Which of 15 films with (10-10) faces has a surface energy of 2.2 J/m² within 0.1 J/m²? To answer this, candidates were calculated one after another using PET-MAD-S 1.6 as implemented in UPET 0.3.1. The mean nearest-neighbour distance of each candidate, as known from earlier calculations, is listed in the table below.

| candidate | crystal structure | film | mean nearest-neighbour distance (Å) |
|---|---|---|---|
| GaSe(10-10) | NiAs type | 9.8 Å | 2.64 |
| Ti3Be2Ga(10-10) | P-3m1 | 11.0 Å | 2.45 |
| Zr2HfN3(10-10) | P-3m1 | 5.5 Å | 2.10 |
| AlP(10-10) | wurtzite | 6.7 Å | 2.29 |
| Ca3Ag3AsP2(10-10) | P-62m | 18.1 Å | 2.74 |
| WB2(10-10) | P6_3/mmc | 7.6 Å | 1.88 |
| La3ScIn2(10-10) | P-3m1 | 14.4 Å | 3.22 |
| NbVC2(10-10) | R-3m | 3.5 Å | 2.01 |
| Al6Cu2Ru(10-10) | P-3m1 | 14.1 Å | 2.46 |
| SrCaMg4(10-10) | P6_3mc | 5.5 Å | 3.21 |
| TaNbC2(10-10) | R-3m | 4.5 Å | 2.05 |
| AlW2N(10-10) | P6_3/mmc | 4.9 Å | 2.22 |
| GaSb(10-10) | wurtzite | 7.5 Å | 2.61 |
| ZrNbC2(10-10) | R-3m | 5.6 Å | 2.07 |
| ScAgGe(10-10) | P-62m | 19.7 Å | 2.69 |

Earlier results for films with (10-10) faces show that those with a larger mean nearest-neighbour distance mostly have a lower surface energy, and this trend was used to guide the choice of candidates.

We began with SrCaMg4(10-10), obtaining a surface energy of 0.6 J/m².

Since the result is too low, a candidate with a smaller mean nearest-neighbour distance was selected, namely GaSe(10-10) (2.64 Å), which gives 0.2 J/m².

Contrary to the expected trend, GaSe(10-10) moves the result away from the target, so the mean nearest-neighbour distance cannot be the sole guide. Being below the target, this result points to a smaller mean nearest-neighbour distance. NbVC2(10-10), with 2.01 Å, was therefore calculated next and gives 2.8 J/m².

Since the result is too high, a candidate with a larger mean nearest-neighbour distance was selected, namely AlP(10-10) (2.29 Å), which gives 0.9 J/m².

The last two results, connected by a straight line, point to a mean nearest-neighbour distance of around 2.10 Å. Of those remaining, Zr2HfN3(10-10) lies nearest at 2.10 Å and yields 2.6 J/m².

As the result exceeds the target, we turned to AlW2N(10-10), whose mean nearest-neighbour distance is larger (2.22 Å). The calculated value is 2.2 J/m².

This crystal meets the requirement, and no further candidates were examined.